**Exercise: matching a band gap within a set of crystals of space group Fm-3m**

Using Quantum ESPRESSO 7.5 and HSE06, the band gap of 12 crystals of space group Fm-3m is calculated candidate by candidate until one reaches 3.63 eV within 0.06 eV. All geometries come from an earlier relaxation with PBEsol. Already available for each candidate is its mean atomic mass, as listed here.

```
candidate   mean atomic mass (u)
Cs2HfCl6                    73.0
Rb2HfCl6                    62.5
Mg2RuH6                     17.3
Sr2RuH6                     31.4
Cs2PtF6                     63.9
Ba2ScNbO6                   50.9
Rb2PdCl6                    54.5
Cs2ScAgCl6                  63.1
Ba2ZnWO6                    62.0
Cs2PdF6                     54.0
Ca2RuH6                     20.8
Cs2NiF6                     48.7
```

Here we rely on earlier results for crystals of space group Fm-3m, in which a higher mean atomic mass mostly goes together with a larger band gap.

Starting with Cs2ScAgCl6, the calculation gives a band gap of 4.88 eV. Too high, then. Next is Sr2RuH6, whose mean atomic mass of 31.4 u is lower, and it yields 3.59 eV. That result matches the target of 3.63 eV, and the search stops after two runs.